This section searches for the biaxial strain in the (0001) plane that brings the density of Al2Cu3Ag3 (R-3m) to 8.581 g/cm³, to within 0.020 g/cm³, using PBEsol calculations in VASP. Runs are possible at -3.6, -2.4, -1.2 and 0 %, and not at any setting in between.

The result of the first run, at -3.6 %, is 8.684 g/cm³. Here the value is too high, and stretching a crystal usually lowers its density. This points to -2.4 % as the next setting, which yields 8.573 g/cm³. The target, 8.581 g/cm³, is reached within the tolerance, so the search ends. An interpolation between the runs places the exact value of 8.581 g/cm³ at about -2.49 %.